For Mo2TeSe3 (P3m1), we search for the biaxial strain in the (0001) plane that yields a mean nearest-neighbour distance of 2.563 Å, allowing a deviation of 0.001 Å. Each trial is a calculation with MACE-MPA-0+D3(BJ) in MACE. For this question we are restricted to runs at -3, -2, -1 and 0 %.

Starting at 0 %, we obtain 2.569 Å. The result up to this point is too high. It is known that stretching a crystal usually moves its atoms apart, so the setting has to be shifted accordingly, and with −1 % the calculation gives 2.563 Å. This meets the target: at −1 % the result is 2.563 Å, reached after two runs in all.